The question is which of 10 crystals of two elements reaches a density of 6.00 g/cm³, give or take 0.20 g/cm³. Each candidate gets its own r2SCAN+rVV10 calculation in the unnamed plane-wave code.

What we do know up front is the mean atomic mass of every candidate:

```
candidate,structure,mean atomic mass (u)
MgS,P6_3mc,28.18
BBi,zinc blende,109.89
ZnSe2,I-42d,74.44
ZnS,zinc blende,48.72
MgO2,Pa-3,18.77
CsH,rock salt,66.96
NiO,rock salt,37.35
ZnS,wurtzite,48.72
PbSe2,fluorite,121.71
TaN,rock salt,97.48
```

Here's a helpful pattern: among crystals of two elements, the mean atomic mass and the density tend to rise together. A higher mean atomic mass mostly means a higher density.

We begin with ZnS (wurtzite) and get a density of 4.18 g/cm³.

This is too low. A crystal with a higher mean atomic mass is next. This is CsH, with a mean atomic mass of 66.96 u. It gives 3.58 g/cm³.

So CsH took us further from the target, even though mean atomic mass said otherwise. Mean atomic mass is only a rough guide, and the search continues. Since the result is below the target, we pick TaN with its higher mean atomic mass of 97.48 u. That gives 15.34 g/cm³.

A linear estimate from the last two runs points to a mean atomic mass of around 73.24 u. So next is ZnSe2, at 74.44 u, and the result is 5.94 g/cm³.

ZnSe2 comes out at 5.94 g/cm³, within range of 6.00 g/cm³. We're done after four runs.